## A worked example: screening crystals with the half-Heusler structure by lattice parameter a

Here we search among 10 crystals with the half-Heusler structure for a lattice parameter a of 5.46 Å. A result within 0.05 Å counts as a match. We calculate the candidates one after another with PET-OMat-S in UPET 0.3.1.

The following table gives the mean atomic mass of each candidate. These values are known before the search begins.

| candidate | mean atomic mass (u) |
|---|---|
| NbFeP | 59.91 |
| CaCuBi | 104.20 |
| NiCuPt | 105.77 |
| LiMgN | 15.08 |
| MgCuN | 33.95 |
| CoSiC | 33.01 |
| VNiP | 46.87 |
| VPtSi | 91.37 |
| HfPdSn | 134.54 |
| TaInPt | 163.62 |

When we choose among the candidates, a pattern from earlier results helps. In crystals with the half-Heusler structure, those with a higher mean atomic mass mostly also have a larger lattice parameter a.

1. We begin the search with MgCuN. The result is 5.14 Å.
2. Too low. So the next pick has a higher mean atomic mass. NbFeP, with 59.91 u, gives 5.57 Å.
3. If we draw a straight line through the last two results, it reaches the target at a mean atomic mass of roughly 53.27 u. The closest remaining candidate is VNiP (46.87 u), which gives 5.45 Å.

We can stop here: this crystal meets the target of 5.46 Å.